# Finding the share of Sn replaced by Pb that gives SiGeSn (Ima2) the wanted lattice parameter a

At which share of Sn replaced by Pb does the lattice parameter a of SiGeSn (Ima2) reach 7.4378 Å, within 0.0200 Å? To answer this, we ran vdW-DF-C09 calculations in SIESTA 5.4.2. The available runs cover 0, 25, 50, 75 and 100 %, and nothing in between or beyond.

Starting at 0 %, we get 7.2580 Å. At the end of the range, the first run gave a value that is too low. That leaves settings on one side only. Next is 25 %, which gives 7.2988 Å. Right direction, too small a step. A run further along, at 50 %, comes out at 7.3661 Å. The last two points, joined by a straight line, hit the target at about 77 %. At 75 %, the nearest setting on offer, the result is 7.4829 Å. Neither 50 % nor 75 % gives a result within the tolerance, although the target of 7.4378 Å lies between them and no setting sits in between. The best available is 75 %, which gives 7.4829 Å. Drawing a straight line between the two results, the target would be reached at roughly 65 %.